Search over strain along [11-20] under uniaxial stress for a chosen maximum zone-centre phonon frequency without LO shift in ZnGeN2 (P3m1)

Runs with LDA in SIESTA are used to find the strain along [11-20] under uniaxial stress at which ZnGeN2 (P3m1) has a maximum zone-centre phonon frequency without LO shift of 787.68 cm⁻¹, to within 0.60 cm⁻¹. Calculations are available only at the following settings: 0, +0.8, +1.6 and +2.4 %.

The search begins at +2.4 %, which gives 775.43 cm⁻¹.

The first run was made at a setting at one end of the range, and its value was too low, so only settings on one side remain. The next run therefore uses +1.6 %, which gives 779.67 cm⁻¹.

Drawing a straight line through the last two results gives about +0.09 % for the target. The run is made at 0 %, the nearest available setting, and yields 788.07 cm⁻¹.

This value is acceptable, being within the tolerance, and the search concludes with three runs in all.